Search among crystals of space group P4/mmm that contain nitrogen for a target maximum atomic spin moment

Which of 11 crystals of space group P4/mmm that contain nitrogen reaches a maximum atomic spin moment of 2.36 μB? A deviation of up to 0.07 μB is accepted. The candidates are calculated one after the other, using PBEsol in SIESTA 5.4.2. The following table gives the density of states near the Fermi level of the candidates. These values come from earlier calculations.

\begin{tabular}{lr}
\hline
candidate & DOS within 0.2 eV of the Fermi level (states/eV per atom) \\
\hline
TaCrN2 & 0.43 \\
TiRuCN & 0.86 \\
TiCrCN & 0.68 \\
Mn6ZnAgN2 & 0.83 \\
VCrCN & 0.84 \\
HfCrN2 & 0.33 \\
Mn2Co2N & 1.26 \\
ZrVN2 & 0.72 \\
ZrCrCN & 0.45 \\
HfCrCN & 0.44 \\
TiCrN2 & 0.37 \\
\hline
\end{tabular}

For crystals of space group P4/mmm that contain nitrogen, earlier results link the density of states near the Fermi level to the maximum atomic spin moment. A higher density of states near the Fermi level mostly means a smaller maximum atomic spin moment. Candidates are chosen accordingly.

TaCrN2 is calculated first. It gives 2.50 μB. Since the value is too high, ZrCrCN follows. Its density of states near the Fermi level of 0.45 states/eV per atom is higher. The calculation gives 2.19 μB. Too low. The next pick is HfCrCN, whose density of states near the Fermi level is lower, at 0.44 states/eV per atom. It gives 2.20 μB. Outcome: no crystal found. Range expected for the density of states near the Fermi level: 0.43 states/eV per atom to 0.44 states/eV per atom. This range follows from the results so far and the search rule. No untried candidate lies within it. Closest result: 2.50 μB, obtained for TaCrN2. Runs made in total: three runs.